# Picking out one of the crystals of three elements by its density

Among 12 crystals of three elements, I looked for one with a density of 5.048 g/cm³ (within 0.200 g/cm³), calculating the candidates one after another with optB88-vdW in SIESTA. For all candidates the mean atomic mass is known in advance, as shown in the following table.

\begin{tabular}{lrr}
\hline
candidate & structure & mean atomic mass (u) \\
\hline
LiTiS2 & R-3m & 30 \\
AlCu2Ag & R-3m & 65 \\
CoCuSe2 & P-4m2 & 70 \\
Sr3SnI8 & P3m1 & 116 \\
LaAlO3 & R-3c & 43 \\
Mg2RuH6 & Fm-3m & 17 \\
HfSeS & P-3m1 & 97 \\
CuScO2 & P6\_3/mmc & 35 \\
MnPbCl6 & Pmma & 59 \\
PdPtGe2 & Pmn2\_1 & 112 \\
W2Se3S & Pmn2\_1 & 106 \\
ScAsO4 & I4\_1/amd & 31 \\
\hline
\end{tabular}

Since earlier results for crystals of three elements show that a higher mean atomic mass mostly comes with a higher density, that relation is used to decide which candidate to try. The search begins with AlCu2Ag, for which the density is 7.678 g/cm³. That is too high, so the next candidate should have a mean atomic mass that is lower: LiTiS2, with 30 u. It gives 3.070 g/cm³. A straight line through the last two results puts the target at a mean atomic mass of about 45 u. Of the remaining candidates, LaAlO3 comes closest at 43 u, and it gives 6.351 g/cm³. The last two results, joined by a straight line, suggest a mean atomic mass of about 38 u. That makes CuScO2 the next choice, with 35 u, and it returns 4.519 g/cm³. Going by the results so far and the rule that guided the search, the crystal we want should have a mean atomic mass somewhere between 35 u and 43 u, but none of the candidates still untried falls in that range. The closest result came from CuScO2, at 4.519 g/cm³, so this is where the search ends after four runs.